Goal of this workflow: a mean nearest-neighbour distance of 2.444 Å (within 0.002 Å) for GaAlAs2 (R3m), reached by adjusting the strain along [0001] under uniaxial stress. Each run is a PBEsol calculation in CP2K. The set of settings that can be run is fixed to -4.5, -3, -1.5 and 0 %.

The first run, at -4.5 %, gives 2.426 Å. Running -3 % next gives 2.443 Å. This setting was chosen because the value was too low and stretching a crystal usually moves its atoms apart. Since the value is within the tolerance, the workflow stops at this point.